For ZnS (wurtzite), we vary the pressure and calculate the bulk modulus with PBEsol in VASP until it meets 101 GPa, within 2 GPa. For this question, the workflow performs runs at 0, 2.5, 5 and 7.5 GPa and at no intermediate setting.

Starting at 0 GPa, the calculation gives 79 GPa. An extreme setting gives the first value, and that value is too low. The search therefore continues on the one remaining side with 2.5 GPa, which returns 90 GPa. The last two runs, joined by a straight line, point to roughly 5.0 GPa. At 5 GPa, the nearest available setting, the result is 100 GPa. The result matches the target of 101 GPa within the tolerance, and the search stops after three runs.